Calculations with r2SCAN in VASP 6.6.1 determine at which biaxial strain in the (10-10) plane the volume per atom of IrRu6 (P-3m1) comes to 13.81 Å³ within 0.02 Å³. The available settings are limited to -0.8, 0, +0.8 and +1.6 %.

At 0 %, the first calculation yields 13.66 Å³. We know that stretching a crystal usually gives it more volume. As the present value is too low, the search continues with +0.8 % and obtains 13.80 Å³. This lies within the tolerance of the target, and the search ends here.